At which biaxial strain in the (001) plane does the mean nearest-neighbour distance of TaVH (Cm) reach 1.8514 Å, within 0.0005 Å? We answer this with MACE-MPA-0 calculations in MACE 0.3.16. The search is limited to 0, +0.5, +1 and +1.5 %. Runs at other settings are not possible.

A first calculation at +1.5 % returns 1.8584 Å. The current value is too high, and stretching a crystal usually moves its atoms apart. We therefore try +1 % and get 1.8545 Å.

From the last two runs, a straight line hits the target at roughly +0.60 %. At +0.5 %, the closest setting, the result is 1.8515 Å. This is within the tolerance, so the search ends.